Here the question is which of 11 crystals that contain aluminium gives a mean nearest-neighbour distance of 2.7117 Å. A deviation of 0.0400 Å is allowed. The mean nearest-neighbour distance is calculated candidate by candidate, using PBEsol in GPAW 26.7.0. The table lists the mean atomic mass of each candidate. These values are already known.

| candidate | structure | mean atomic mass (u) |
|---|---|---|
| AlGa3Ru2 | C2 | 73 |
| NbAlO4 | Cmc2_1 | 31 |
| AlCuTe2 | Pmn2_1 | 86 |
| AlCu3 | P6_3/mmc | 54 |
| Li3Al2Sb2 | C2/m | 45 |
| AlB5N6 | P31m | 14 |
| Al6CoCu4Ru | P2/m | 48 |
| V2Al | I4/mmm | 43 |
| Al3NiRhRu | P4mm | 57 |
| LuAlNiRe | F-43m | 112 |
| YAlO3 | R-3 | 33 |

Among crystals that contain aluminium, a higher mean atomic mass mostly goes with a larger mean nearest-neighbour distance. Earlier results show this. We use it to pick the next candidate.

1. The first candidate is AlCuTe2. Its mean nearest-neighbour distance comes out at 2.5476 Å.
2. That is too low. So the next crystal should have a higher mean atomic mass. The choice is LuAlNiRe, with a mean atomic mass of 112 u. It gives 2.7148 Å.

This is the crystal we were looking for.